## Finding the share of Te replaced by Se that gives MgTe (zinc blende) a chosen lattice parameter a

Here the share of Te replaced by Se serves as the setting to be tuned. The goal is a lattice parameter a of 5.9938 Å for MgTe (zinc blende), within 0.0200 Å, as calculated with LDA in GPAW. The available runs cover the settings 0, 25, 50, 75 and 100 %. No other setting can be run.

Starting at 100 %, the calculation returns 5.8692 Å. The first run was made at an extreme setting. Its result was too low. This left only the settings on one side as candidates. The next choice was 50 %, which gave 6.1135 Å. A straight line through the last two runs reaches the target at about 74 %. The nearest available setting is 75 %, which gives 5.9916 Å. The target was 5.9938 Å, and this result lies within the tolerance. The search therefore ends.